### The mean nearest-neighbour distance of crystals of three elements and the search for a given value

Using PBEsol in VASP 6.6.1, I calculated the mean nearest-neighbour distance for one candidate at a time, to find which of 12 crystals of three elements reaches 2.517 Å within 0.040 Å.

For all candidates the mean atomic mass was already available, as follows:

```
candidate	structure	mean atomic mass (u)
InAgS2	Aem2	72
LaAlO3	P2_1/m	43
ZrVSi2	P4/mmm	50
Al3InP4	R3m	40
Sc2AlGa3	R-3m	54
NaTi2O4	spinel	26
TiSn3O8	P3m1	44
LaPrCl6	P-6	62
HfTiGe	P4/nmm	100
Ti2MoSi6	C222	40
Ca2AgSn	Amm2	77
Si3GeO8	Cm	24
```

To choose the next candidate, I relied on earlier results for crystals of three elements: those with a higher mean atomic mass mostly show a larger mean nearest-neighbour distance.

The search began with TiSn3O8, which gave 1.864 Å.

The result being too low, the next candidate was Ca2AgSn, which has a higher mean atomic mass (77 u). It gave 3.079 Å.

A straight line through the last two results puts the target at a mean atomic mass of about 62 u. Of the candidates left, LaPrCl6 comes nearest, at 62 u, and it gave 2.887 Å.

The result being too high, the next candidate was ZrVSi2, which has a lower mean atomic mass (50 u). It gave 2.547 Å.

This is the crystal I was looking for, so the search ends here.